### A target effective electron mass among crystals of space group P3m1

Among 8 crystals of space group P3m1, we search for one whose effective electron mass is 0.081 mₑ within 0.010 mₑ. The candidates are calculated one by one with WC, using PySCF. All structures used here were first relaxed with PBEsol.

The table below gives the minimum direct gap for each candidate, taken from earlier calculations.

| candidate | minimum direct gap (eV) |
|---|---|
| Zn2TeSe | 0.398 |
| Si4SnC5 | 2.393 |
| InAlSb2 | 0.455 |
| Al3Sb2As | 0.391 |
| Cd2SeS | 0.538 |
| SiC | 2.864 |
| LuScO3 | 3.906 |
| Zn2SeS | 1.274 |

Earlier results for crystals of space group P3m1 show that those with a larger minimum direct gap mostly also have a larger effective electron mass. We used this to guide the choice of candidates.

First we calculate Zn2SeS and obtain 0.124 mₑ. To bring the value down, we take Cd2SeS, which has a smaller minimum direct gap (0.538 eV). This gives 0.074 mₑ. This is within the tolerance of the target value, so this crystal is the one we wanted and no further candidates need to be checked.